# Adjusting the biaxial strain in the (001) plane to reach a wanted strain normal to the plane in Ca2In (Pnma)

The task is to find the biaxial strain in the (001) plane that brings the strain normal to the plane of Ca2In (Pnma) to -0.85 %, within 0.10 %. Each run is a calculation with PBEsol in Quantum ESPRESSO 7.5. Runs are possible only at the settings -2, -1, +1 and +2 %.

At +1 %, the calculation gives -0.59 %.

We have a value that is too high. It is known that a crystal that is stretched in a plane usually gets thinner across it. That points the search toward +2 %. With +2 % we obtain -1.18 %. The results for +1 % and +2 % lie on either side of -0.85 %. These two settings are neighbours. Neither is within the tolerance. We therefore keep +1 %, whose result is -0.59 %. The target would be reached at about +1.4 % on a straight line between them.